The share of Al replaced by In is sought at which YAl3N4 (Cmmm) has a band gap of 1.606 eV, with a tolerance of 0.080 eV. Calculations with LDA in ABINIT decide the question. The geometries were taken from a prior relaxation with PBE. Runs can be performed at 0, 33.3, 66.7 and 100 %, and at no other setting.

A first calculation at 33.3 % returns 0.814 eV. Result below target, direction unknown. Second run at 0 %: 1.658 eV. With this result the target of 1.606 eV is reached within the tolerance, and the search stops.